# Finding the pressure that gives LiF (rock salt) a specified bulk modulus

This problem asks for the pressure that brings the bulk modulus of LiF (rock salt) to 153.31 GPa, within 4.00 GPa. Each run is a PBEsol calculation in VASP. A run may be performed at each of the settings 0, 5, 10, 15 and 20 GPa, but at no other setting.

A first run is made at 0 GPa. It gives 74.61 GPa. The first run, at the extreme setting, gave a value that was too low, which leaves only one direction open. The run at 10 GPa comes next and yields 114.73 GPa.

A linear estimate from the last two results places the target at about 19.6 GPa. The closest setting available, 20 GPa, gives 152.75 GPa. This is within the tolerance, and the search ends here.